The target was a volume per atom of 20.420 Å³ for AlGaBAs3 (P3m1), within 0.040 Å³, reached by varying the biaxial strain in the (11-20) plane. The calculations used WC in GPAW 26.7.0. Runs were possible only at 0, +1, +2 and +3 %.

Run 1 was made at +1 % and gave 20.106 Å³. The value so far was too low. Since stretching a crystal usually gives it more volume, the next run used +3 %, which gave 20.697 Å³. The last two results, joined by a straight line, pointed to about +2.1 %. The nearest setting was +2 %, which gave 20.397 Å³. This was within the tolerance, and the search for 20.420 Å³ ended after three runs.